A minimum optical phonon frequency of 214 cm⁻¹, within 1 cm⁻¹, is targeted for Mg2Sn (antifluorite) by varying the pressure. All runs were made in the unnamed code with r2SCAN. Only a fixed set of settings can be used for the runs, namely 0, 1, 2 and 3 GPa.

At 0 GPa, a value of 193 cm⁻¹ is obtained. 1 GPa was taken next, giving 201 cm⁻¹. This follows because the first run, made at an extreme setting, was too low, so only settings on one side were left. From a straight line through the two most recent results, the target should be met near 2.6 GPa. The run was made at 3 GPa, the nearest possible setting, giving 214 cm⁻¹. With this, the tolerance is satisfied and the search was stopped.